# The pressure at which CoB (Pnma) reaches a target density

Runs with r2SCAN in VASP 6.6.1 are used to determine the pressure at which CoB (Pnma) has a density of 7.81 g/cm³, within 0.02 g/cm³. The settings open to calculation are limited to 0, 2.5, 5 and 10 GPa.

At 0 GPa, the first calculation gives 7.65 g/cm³.

At this stage the result is too low. It is known that pressure raises the density, so the search moved to 2.5 GPa, which gave 7.71 g/cm³.

A straight line through the last two runs reaches the target at about 6.7 GPa. The nearest available setting is 5 GPa, which gives 7.77 g/cm³.

The last step went the right way but not far enough, so the next run is at 10 GPa. It gives 7.88 g/cm³.

The search ends without a match. Settings 5 GPa and 10 GPa are neighbours whose results bracket 7.81 g/cm³, yet both fall outside the tolerance. Of the two, 5 GPa comes closest at 7.77 g/cm³. Linear interpolation puts the target at roughly 6.8 GPa.